Using MACE-MPA-0 in MACE 0.3.16, we look for the biaxial strain in the (100) plane that brings the strain normal to the plane of Fe3C (Pnma) to -0.48 %, within 0.10 %. We treat the settings as a discrete list: -1.5, -0.75, +0.75 and +1.5 %. A run at any value outside this list is not possible.

The first run, at -1.5 %, gives 1.03 %. The value so far is too high. Since a crystal that is stretched in a plane usually gets thinner across it, we move to +0.75 %, which gives -0.49 %. This result meets the target within the tolerance, and the search ends. If we interpolate between the runs, exactly -0.48 % lies at about +0.735 %.